**Mean nearest-neighbour distance of FeNi (P4/mmm) as a function of strain along [100] under uniaxial stress**

At which strain along [100] under uniaxial stress does FeNi (P4/mmm) reach a mean nearest-neighbour distance of 2.4581 Å, to within 0.0010 Å? This is settled by PBEsol calculations run in Quantum ESPRESSO 7.5. Of all possible settings, only -0.75, 0, +0.75 and +1.5 % can be used in a run.

A first run is made at 0 % and gives 2.4772 Å.

Result too high at this point. It is known that stretching a crystal usually moves its atoms apart. Following that, -0.75 % was tried and gave 2.4587 Å.

That is within tolerance, so the search stops here.